### Search for a specified mean nearest-neighbour distance among crystals of space group Cm

This memo describes a search among 13 crystals of space group Cm for one with a mean nearest-neighbour distance of 2.14 Å, within 0.03 Å. Candidates are calculated one by one with PBE in the unnamed code.

Each candidate is listed below together with its known mean atomic mass.

\begin{tabular}{lr}
\hline
candidate & mean atomic mass (u) \\
\hline
Si3Ge3Sn2C2 & 56.36 \\
CrMo7N8 & 52.23 \\
YSc2Ga3N6 & 39.34 \\
SiGeSn & 73.14 \\
AlIn3B2P6 & 48.24 \\
Al2InSb3 & 89.01 \\
GaIn2P3 & 65.38 \\
Mg3Zn3Al3GaO12 & 27.81 \\
Ga3InO6 & 42.00 \\
TaAlO4 & 45.32 \\
Sc2AlGaB2N6 & 24.36 \\
Sc3AlGa2N6 & 32.11 \\
AlGa2InS6 & 47.36 \\
\hline
\end{tabular}

Among crystals of space group Cm, a higher mean atomic mass has in earlier results mostly gone with a larger mean nearest-neighbour distance. The choice of candidates is guided accordingly. A first calculation, for YSc2Ga3N6, gives 2.06 Å. To raise the result, the next crystal has a higher mean atomic mass: TaAlO4, at 45.32 u. Its calculation gives 1.82 Å. Contrary to the rule of thumb, the result for TaAlO4 is further from the target than before. This shows that the mean atomic mass is not all that matters, and the search goes on. Since the result falls short of the target, the next candidate should have a higher mean atomic mass. This is GaIn2P3 (65.38 u), which gives 2.47 Å. The linear estimate based on the last two results corresponds to a mean atomic mass of approximately 55.20 u. The next candidate is therefore Si3Ge3Sn2C2, with 56.36 u, which gives 2.14 Å. This crystal meets the target of 2.14 Å within the tolerance and is the one sought.